At which thickness of a film with (100) faces does the band gap of Zn5Te2S3 (C2) reach 2.478 eV, within 0.040 eV? Calculations with r2SCAN in the unnamed code answer this. Before these calculations, all crystal structures had been relaxed with PBEsol. Runs are possible only at 4.5, 8.9, 13.4 and 17.8 Å.

At 13.4 Å, the first calculation gives 1.626 eV. The result is too low, and one run cannot show the direction. So the next run is at 17.8 Å, which gives 1.606 eV.

The step went the wrong way. Next is 8.9 Å, on the opposite side. It gives 1.676 eV. The value moved the right way but is still short of the target. Going on to 4.5 Å gives 2.495 eV. This lies within the tolerance. The search ends after four runs.

The following table gives all runs in sequence.

| thickness (Å) | band gap (eV) |
|---|---|
| 13.4 | 1.626 |
| 17.8 | 1.606 |
| 8.9 | 1.676 |
| 4.5 | 2.495 |